# In4Se3S (single layer): solving for the biaxial strain in its plane at a wanted band gap

For In4Se3S (single layer), I searched for the biaxial strain in its plane that gives a band gap of 2.066 eV within 0.030 eV, using HSE06@PBE in GPAW. Geometries come from an earlier relaxation with r2SCAN. Only 0, +0.8, +1.6 and +2.4 % can be run, and nothing in between.

I began at +1.6 % and got 1.971 eV. That is too low, and one run does not show which direction helps, so I ran +0.8 % as well: 2.122 eV. Result: no match. The neighbouring settings +0.8 % and +1.6 % straddle 2.066 eV, and neither is within the tolerance. +0.8 % is nearest, at 2.122 eV, and a linear estimate between them places the target at about +1.10 %.